Which of 8 crystals that contain arsenic has a bulk modulus of 60 GPa, within 2 GPa? We calculate the bulk modulus with SevenNet-l3i5 in SevenNet 0.13.0, one candidate at a time. For each candidate, the volume per atom is known from earlier calculations, as shown in the table.

| candidate | structure | volume per atom (Å³) |
|---|---|---|
| In4SbAs3 | Cmmm | 25.07 |
| Ru2SiAs | Heusler | 13.50 |
| Ga2InAs2P | P3m1 | 24.57 |
| Pb2Sb3AsO12 | P312 | 14.77 |
| Al3SbAs2 | C222_1 | 26.10 |
| Al3As2P | P3m1 | 22.48 |
| MnZnAs | P4/nmm | 16.14 |
| CdSnAs2 | I-42d | 29.49 |

Earlier results tell us something useful here: among crystals that contain arsenic, the bulk modulus is mostly lower when the volume per atom is larger. The choice of candidates follows this trend.

Our first run is for MnZnAs, which gives 90 GPa. Too high. Next is Al3As2P, whose volume per atom is larger, at 22.48 Å³. Its result is 73 GPa. Fitting a straight line through the last two results, the target lies near a volume per atom of 27.33 Å³. So we try Al3SbAs2, with a volume per atom of 26.10 Å³, and obtain 60 GPa. We are within the tolerance now, so the search stops here with this crystal after three runs.